The question was which of 10 crystals that contain silicon had a volume per atom of 14.7 Å³, within 0.3 Å³. The volume per atom was calculated for one candidate at a time with PBE in VASP 6.6.1.

The candidates are listed below with their known mean atomic mass.

```
candidate         mean atomic mass (u)
VSiGe (I4mm)                     50.55
Fe9Si4C2 (I-42m)                 42.60
Pt6Si2Ge (P-62m)                144.36
In2Si2O7 (Fd-3m)                 36.16
Ho2Co3Si5 (Ibam)                 64.71
SiPSe3 (P2_1/c)                  59.19
YCo4Si (P-6m2)                   58.79
TaVSi4 (F222)                    57.37
Zr3SiO8 (Amm2)                   35.81
Dy2Ni2Si (Fdd2)                  94.09
```

In earlier results for crystals that contain silicon, those with a higher mean atomic mass tended to have a larger volume per atom. Candidates were chosen with this in mind.

The first candidate was In2Si2O7, whose volume per atom came out as 9.9 Å³. A candidate with a higher mean atomic mass was needed because the result was too low. Ho2Co3Si5, with 64.71 u, gave 14.7 Å³. This was the crystal sought, and the search ended after two runs.